### Screening crystals of space group I-4 for a given band gap

Using PBE in GPAW, we calculate the band gap of 12 crystals of space group I-4 one by one until a value of 1.3 eV, within 0.1 eV, is found. The geometries entering these calculations had been relaxed with PBEsol. Below, each candidate is listed with its known mean atomic mass.

| candidate | mean atomic mass (u) |
|---|---|
| YAlAg2H8 | 28.31 |
| Al2GaInN4 | 36.82 |
| Si4PbC5 | 37.96 |
| BeMoO4 | 28.16 |
| HfSi2SnO8 | 40.11 |
| AlPO4 | 20.33 |
| Ga4InAsP4 | 59.25 |
| Ga4InSb5 | 100.25 |
| Ga4InN5 | 46.37 |
| LaYScAlO6 | 39.57 |
| Zr2HfTiO8 | 44.73 |
| Al4GaAsP4 | 37.65 |

Earlier results for crystals of space group I-4 show that those with a higher mean atomic mass mostly have a smaller band gap. This guides the choice of candidates.

AlPO4 is calculated first and gives a band gap of 6.0 eV. Being above the target, the result calls for a higher mean atomic mass. The next candidate, Ga4InAsP4 at 59.25 u, gives 1.4 eV. Ga4InAsP4 meets the target with 1.4 eV, after two runs.